## A search among crystals of space group P-4m2 for a given formation energy

Calculations with PBEsol in the unnamed code are made one candidate at a time to find which of 11 crystals of space group P-4m2 has a formation energy of -1.410 eV/atom, within 0.100 eV/atom.

The table below gives the known mean atomic mass of each candidate.

```
candidate    mean atomic mass (u)
GePb4C3                       117
GaInSb2                       107
MgCdO2                         42
InCuTe2                       108
ZrSi3O8                        25
Ti2Pt2SiGe                     98
GeSn2C                         81
ZrHfS4                         66
Mn3In2Re3C2                    98
ZrTiCo2Sb2                     83
Ga3AuAs2Se2                    89
```

The choice of candidates follows a trend seen in earlier results for crystals of space group P-4m2, where a higher mean atomic mass mostly goes with a higher formation energy.

Candidate 1 is ZrSi3O8, and the result is -2.900 eV/atom.

The value lies below the target, so ZrHfS4, whose mean atomic mass is higher at 66 u, is calculated next. It gives -1.392 eV/atom.

The target of -1.410 eV/atom is met by ZrHfS4, at -1.392 eV/atom. The search took two runs.